The question addressed here is at which pressure the density of CrWO6 (P4/mmm) reaches 5.652 g/cm³, within 0.010 g/cm³, and it is answered by PBEsol calculations in VASP 6.6.1. Calculations are available only at 0, 3, 6 and 12 GPa, so the answer can be given only in terms of these settings.

The search begins at 3 GPa, where the calculation yields 5.454 g/cm³. The present value is too low. Given that pressure raises the density, the appropriate step is towards 12 GPa, and the run at that setting returned 5.649 g/cm³. The result is thus within the tolerance, which concludes the search after two runs.